Crystals that contain scandium selected by their maximum zone-centre phonon frequency without LO shift

Using SevenNet-l3i5+D3(BJ) in SevenNet 0.13.0, we calculate the maximum zone-centre phonon frequency without LO shift of 9 crystals that contain scandium one at a time until one reaches 589.7 cm⁻¹, within 9.0 cm⁻¹. The bulk modulus of every candidate is already known from earlier calculations and is collected below.

```
candidate         bulk modulus (GPa)
La5ScO9 (R3)                    87.6
ScInO3 (R3m)                   150.9
LaScTa2O8 (P2)                 134.7
ScTa2AlO8 (P2)                 195.8
Sc4AlN5 (R-3m)                 212.3
LuScO3 (R3m)                   161.6
LuScBr2O2 (P4mm)                45.1
YSc4N5 (R-3m)                  192.2
ScAlGa2S6 (R3)                  92.6
```

Among crystals that contain scandium, a higher bulk modulus has mostly gone together with a higher maximum zone-centre phonon frequency without LO shift in earlier results, and the search makes use of this.

For LaScTa2O8, the first candidate, the calculated maximum zone-centre phonon frequency without LO shift is 792.4 cm⁻¹. This is too high, so a crystal with a lower bulk modulus is chosen next: LuScBr2O2, with a bulk modulus of 45.1 GPa. It gives 568.6 cm⁻¹. Being below the target, this result leads us to La5ScO9, which has a higher bulk modulus of 87.6 GPa. The calculation returns 592.5 cm⁻¹. The search thus ends with this crystal, which matches the target of 589.7 cm⁻¹ within the tolerance. In total it took three runs.